The target was a volume per atom of 10.87 Å³, within 0.02 Å³, for MnNi3 (Cu3Au type), to be reached by choosing the biaxial strain in the (111) plane. The calculations were done with PBEsol in the unnamed plane-wave code. The calculations could be set up only at the following settings: -0.5, 0, +0.5 and +1 %.

The starting point was 0 %, where the value came out as 10.76 Å³. At this point the result was too low. It is known that stretching a crystal usually gives it more volume, so the search moved to +0.5 %. This gave 10.84 Å³.

Continuing the same way, the next run was made at +1 %, giving 10.92 Å³. No setting met the target. The target of 10.87 Å³ lay between the results for the neighbouring settings +0.5 % and +1 %, but neither result was within the tolerance. The closest was +0.5 %, with 10.84 Å³. A straight line between the two results reaches the target at about +0.69 %.

Every run mentioned above appears in the table below, in the order it was made.

```
strain (%)  volume per atom (Å³)
0                          10.76
0.5                        10.84
1                          10.92
```